### Finding a crystal with a set density of states near the Fermi level among crystals of space group P6_3/mmc

This section searches 10 crystals of space group P6_3/mmc for a density of states near the Fermi level of 0.17 states/eV per atom, within 0.04 states/eV per atom. Each candidate is calculated in turn with MS0 in VASP 6.6.1.

The candidates and their known mean atomic mass are listed below.

| candidate | mean atomic mass (u) |
|---|---|
| Hf2GaC | 109.68 |
| CaCuSb | 75.13 |
| Ru3W | 121.76 |
| Ru3Mo | 99.79 |
| Zr2GaC | 66.05 |
| GaMo2C | 68.41 |
| IrRu3 | 123.86 |
| CaCuAs | 59.52 |
| CaCuP | 44.87 |
| NbRu3 | 99.03 |

Among crystals of space group P6_3/mmc, a higher mean atomic mass mostly goes with a higher density of states near the Fermi level. The search uses this to pick candidates. The first candidate is IrRu3. Its density of states near the Fermi level comes out as 0.81 states/eV per atom. This result is too high. A crystal with a lower mean atomic mass is therefore next. This is CaCuSb, with a mean atomic mass of 75.13 u. It gives 0.17 states/eV per atom. The target of 0.17 states/eV per atom is reached within the tolerance. This crystal is the answer, found after two runs.